The question is which of 12 crystals that contain aluminium has an elastic constant C13 of 29.6 GPa, within 3.0 GPa. The elastic constant C13 is calculated for one candidate at a time with MACE-MPA-0+D3(BJ) in MACE 0.3.16.

Here is the volume per atom for each candidate, taken from earlier calculations:

```
candidate          volume per atom (Å³)
GdAl2GaO6 (R3)                   10.144
Al2GaIn3N6 (P3m1)                13.164
AlGaIn2S6 (P-6m2)                20.592
YAlO3 (R-3)                      11.337
YAl3O6 (R-3)                     11.057
LaAl2GaO6 (R3)                   10.492
ZnAl2SnO6 (P-3m1)                11.163
Al2TeSe (P-6m2)                  27.276
Y2ScAlO6 (P-6m2)                 12.737
AlGa2In2Sb5 (R3m)                31.060
LaAlTe3 (P3m1)                   34.663
ScAl3O6 (R-3)                    10.153
```

In crystals that contain aluminium, the volume per atom and elastic constant C13 have tended to move in opposite directions in earlier results: a larger volume per atom mostly means a lower elastic constant C13. That guides the search. I started with Y2ScAlO6, whose elastic constant C13 comes out as 123.0 GPa. The value is above the target. A crystal with a larger volume per atom is needed, so I took AlGa2In2Sb5 (volume per atom of 31.060 Å³), and it gives 29.6 GPa. With this result the crystal counts as a match for 29.6 GPa, and no further candidates need to be checked.